## The minimum direct gap of crystals of space group I4/mcm and a search for a target value

Among 12 crystals of space group I4/mcm, I look for one with a minimum direct gap of 5.65 eV, allowing 0.40 eV either way. Each candidate is calculated separately with G0W0@PBE in VASP. Before these calculations, I relaxed the crystal structures with PBEsol. For every candidate I already know the mean atomic mass, as the following table shows.

\begin{tabular}{lr}
\hline
candidate & mean atomic mass (u) \\
\hline
LaAlO3 & 43 \\
YAlO3 & 33 \\
SrS2 & 51 \\
SrTiO3 & 37 \\
SrTe2 & 114 \\
KAlTe2 & 80 \\
AlTlSe2 & 97 \\
KHF2 & 20 \\
NaHF2 & 15 \\
RbInTe2 & 114 \\
NaGaSe2 & 63 \\
NaGaS2 & 39 \\
\hline
\end{tabular}

Within crystals of space group I4/mcm, the earlier data show that a higher mean atomic mass usually means a smaller minimum direct gap. This guides which crystal I look at next.

I begin the search with NaGaSe2 and obtain a minimum direct gap of 2.88 eV. The result lies below the target. Next I take YAlO3, with a lower mean atomic mass of 33 u, and obtain 5.55 eV. That matches the target of 5.65 eV, and I stop after two runs.